Finding the biaxial strain in the (100) plane at which MnN (I4/mmm) has the wanted strain normal to the plane

At which biaxial strain in the (100) plane does MnN (I4/mmm) reach a strain normal to the plane of 1.3 %, within 0.1 %? We settle this with PBEsol calculations done in the unnamed code. The available settings are -2, -1, +1 and +2 %, and any answer must come from this list.

The first run, at -1 %, gives 0.6 %.

Our current value was too low. Physics helps here: a crystal that is stretched in a plane usually gets thinner across it. That fixes the side of the next setting, -2 %, and the run there gave 1.3 %. The value is within the tolerance, and we stopped the search at this point, after two runs in total.